The question for Zn4Cu4AsP3 (P-43m) is at which biaxial strain in the (001) plane its strain normal to the plane reaches -3.565 %, within 0.400 %. We are answering it with PBE calculations in the unnamed code. Only -3, -1.5, +1.5 and +3 % are open to us as settings for the runs.

We started at -3 % and got 3.856 %. So far the result is too high. Since a crystal that is stretched in a plane usually gets thinner across it, we moved to +1.5 % next, and that gave -2.017 %. Drawing a straight line through the last two results puts the target near +2.7 %. We ran the closest available setting, +3 %, and got -3.811 %. We are now within the tolerance of the target, so no further runs are needed. In total the search took three runs.